Calculations with SevenNet-0 in SevenNet are used to search 8 crystals that contain fluorine for one with an elastic constant C11 of 83.70 GPa, within 4.00 GPa. Only one candidate is calculated at a time. Earlier calculations give the volume per atom of the candidates, which is tabulated below.

| candidate | structure | volume per atom (Å³) |
|---|---|---|
| AgHF2 | R-3m | 14.48 |
| BaZrO2F2 | R3m | 15.20 |
| Ca4OF6 | P4_2/nmc | 14.93 |
| SrPbF4 | R-3m | 17.33 |
| KSbF6 | Fm-3m | 23.72 |
| CuAsF4 | R-3m | 12.52 |
| BaSnO2F2 | R3m | 15.25 |
| ThRb2F6 | P-62m | 18.10 |

For crystals that contain fluorine, earlier results indicate that the elastic constant C11 is mostly lower where the volume per atom is larger. This trend is used in choosing the next candidate.

The search is begun with KSbF6, for which 11.54 GPa is obtained.

The value lies below the target. A candidate with a smaller volume per atom is therefore needed, and ThRb2F6, with 18.10 Å³, is calculated, giving 61.75 GPa.

A straight-line estimate gives a volume per atom of approximately 15.64 Å³ for the target. Of the candidates left, BaSnO2F2 lies nearest, at 15.25 Å³, and a value of 84.45 GPa is found.

This crystal meets the target within the tolerance, and no further candidates are examined after three runs.